FeCo5 (Cm): maximum atomic spin moment as controlled by share of Co replaced by Pd

Target: a maximum atomic spin moment of 2.887 μB ± 0.040 μB for FeCo5 (Cm). The setting varied is share of Co replaced by Pd, and each run is an r2SCAN calculation in VASP. The crystal structures had been relaxed beforehand with PBEsol, not with the method used for these calculations. The available settings are limited to 0, 20, 60, 80 and 100 %.

A first calculation at 100 % returns 3.445 μB. The first run used a setting at one end of the available range, and its value was too high. Only settings on one side therefore remain, and the next is 80 %, which gives 3.326 μB.

The last two runs, joined by a straight line, point to about 6 %. Taking the nearest available setting, 0 %, gives 2.739 μB. On a straight-line estimate the target falls at about 20 %, so the next run is at the nearest setting, 20 %. It gives 2.870 μB. That lies close enough to 2.887 μB, and the search stops after four runs.

For reference, the runs are summarised below in the order in which they were performed.

```
share replaced (%)  max. spin moment of an atom (μB)
100                                            3.445
80                                             3.326
0                                              2.739
20                                             2.870
```